Progress report: biaxial strain in the (001) plane and the density of ZrTiGe2O8 (P2)

For ZrTiGe2O8 (P2), I want to know at which biaxial strain in the (001) plane the density equals 4.85 g/cm³ to within 0.01 g/cm³. I run VASP with r2SCAN at a series of settings to find out. For this question I am limited to the settings -1.5, -0.75, 0, +0.75 and +1.5 %, and I cannot place runs between them.

I started at 0 %, which gives 4.90 g/cm³. The value so far was too high. Since stretching a crystal usually lowers its density, I moved to +0.75 %, on the side this points to, and obtained 4.88 g/cm³. Drawing a straight line through the last two results, I estimate the target at roughly +1.87 %. I ran the closest available setting, +1.5 %, and got 4.85 g/cm³. With that, the target of 4.85 g/cm³ is met within the tolerance, after three runs in total.